## A search for a target band gap of LiAlS2 (P3m1) by adjusting the biaxial strain in the (0001) plane

Calculations with HSE06 in VASP 6.6.1 are used to find the biaxial strain in the (0001) plane at which LiAlS2 (P3m1) has a band gap of 2.424 eV, to within 0.020 eV. The calculations used crystal structures that had been relaxed beforehand with PBEsol. The choice is limited to -3, -1.5, 0, +1.5 and +3 %, because runs were possible only at these settings.

We start at -3 %, which gives 2.863 eV. With the first run at the limit of the range and its value too high, only the settings on the far side were left to try. -1.5 % came next and gave 2.772 eV. A linear estimate from the last two runs puts the target at about +4.2 %, so the next run is at +3 %, the nearest setting available. It gives 2.412 eV. This meets the target within the tolerance, which ended the search.